Which of 13 crystals that contain hafnium has a formation energy of -1.172 eV/atom, to within 0.100 eV/atom? The formation energy is calculated with PBE in GPAW 26.7.0, one candidate at a time. Each candidate's mean atomic mass is known beforehand. The values are as follows.

<table>
<tr><th>candidate</th><th>structure</th><th>mean atomic mass (u)</th></tr>
<tr><td>Hf5SnN8</td><td>R-3m</td><td>80.2</td></tr>
<tr><td>Hf2SiGeO8</td><td>I-4m2</td><td>48.8</td></tr>
<tr><td>Hf4W2BN</td><td>P-3m1</td><td>138.3</td></tr>
<tr><td>MgHf2ZnO6</td><td>R3</td><td>54.3</td></tr>
<tr><td>HfVGe2</td><td>P4/mmm</td><td>93.7</td></tr>
<tr><td>Hf2SiGeO8</td><td>Cmm2</td><td>48.8</td></tr>
<tr><td>HfTaNb2Si4</td><td>Pmm2</td><td>82.2</td></tr>
<tr><td>HfTiGe2O6</td><td>Pmm2</td><td>46.8</td></tr>
<tr><td>Zr2HfSnS8</td><td>C2/m</td><td>61.3</td></tr>
<tr><td>ZrHfSi4</td><td>F222</td><td>63.7</td></tr>
<tr><td>HfBrCl</td><td>P4/nmm</td><td>97.9</td></tr>
<tr><td>HfTiV2O8</td><td>Pm</td><td>38.0</td></tr>
<tr><td>Sr2HfTiO6</td><td>I4/m</td><td>49.8</td></tr>
</table>

For crystals that contain hafnium, earlier results link a higher mean atomic mass with a higher formation energy in most cases. That trend steers the choice of candidate.

Starting with HfVGe2, the result is -0.144 eV/atom. Above the target, so the search moves to a lower mean atomic mass. ZrHfSi4, with 63.7 u, gives -0.541 eV/atom. Since the value is too high, Hf2SiGeO8 (I-4m2) is chosen for its lower mean atomic mass of 48.8 u. Its result is -2.806 eV/atom. Joining the last two points with a straight line gives a mean atomic mass near 59.5 u. Zr2HfSnS8, with 61.3 u, is nearest among the rest and gives -1.229 eV/atom. This is the crystal in question, and the search ends.